Crystals of three elements: picking a crystal by its volume per atom

We search 10 crystals of three elements for a volume per atom of 13.491 Å³ within 0.800 Å³, computing one candidate at a time with PET-OMAD-S in UPET.

The table below lists the mean atomic mass of every candidate, which is already known.

| candidate | structure | mean atomic mass (u) |
|---|---|---|
| WMoO6 | Fm-3m | 46.97 |
| Li4NCl | R-3m | 12.87 |
| PbZrO3 | P4mm | 69.28 |
| Mo2SiC | P-6m2 | 58.00 |
| PdPt5Ge3 | Amm2 | 144.41 |
| KGeI3 | cubic perovskite | 98.49 |
| MgGeSb2 | I-42d | 85.11 |
| HfNbC | R3m | 94.47 |
| Al2PN | R-3m | 24.74 |
| AlInTe3 | R-3 | 104.92 |

Past results for crystals of three elements guide the search. In these crystals a higher mean atomic mass mostly means a larger volume per atom.

The first candidate is AlInTe3, and its volume per atom comes out as 29.086 Å³. Since the value exceeds the target, WMoO6 comes next, with a lower mean atomic mass of 46.97 u. It gives 13.711 Å³. The value is close enough to 13.491 Å³, so this crystal is the answer.